This memo reports a search among 10 crystals that contain nitrogen for one with a minimum direct gap of 3.70 eV, to within 0.10 eV. Candidates are calculated one after another with PW91 using GPAW. Structures used here had been relaxed beforehand with PBE.

Listed below is the mean atomic mass of each candidate, known in advance.

```json
[
  {"candidate": "Hf5GeN8 (Pm)", "mean atomic mass (u)": 77},
  {"candidate": "YAlGa2N4 (Cm)", "mean atomic mass (u)": 39},
  {"candidate": "Li16Ta2N8O (R-3)", "mean atomic mass (u)": 22},
  {"candidate": "YAlGa4N6 (P3m1)", "mean atomic mass (u)": 40},
  {"candidate": "GaInN2 (Pmn2_1)", "mean atomic mass (u)": 53},
  {"candidate": "ZnGeN2 (Pna2_1)", "mean atomic mass (u)": 42},
  {"candidate": "BN (wurtzite)", "mean atomic mass (u)": 12},
  {"candidate": "AlGaInN3 (Cm)", "mean atomic mass (u)": 42},
  {"candidate": "Li6Br3N (I4/m)", "mean atomic mass (u)": 30},
  {"candidate": "GaN (wurtzite)", "mean atomic mass (u)": 42}
]
```

Within crystals that contain nitrogen, the mean atomic mass and the minimum direct gap have tended to move in opposite directions: those with a higher mean atomic mass mostly have a smaller minimum direct gap. This informs the choice. Run 1: YAlGa4N6, with 1.86 eV. The value is below target. A lower mean atomic mass should help, so Li6Br3N (mean atomic mass 30 u) was run next and gives 2.34 eV. With the result too low, the search moves to Li16Ta2N8O, whose mean atomic mass is 22 u, a lower value. It yields 3.53 eV. Next, BN, picked for its lower mean atomic mass of 12 u because the last value was too low. It returns 8.30 eV. After four runs, the search ends without a candidate. The guiding rule and the data collected place the required mean atomic mass between 12 u and 22 u, and no remaining untried candidate lies there. Closest result: Li16Ta2N8O, with 3.53 eV.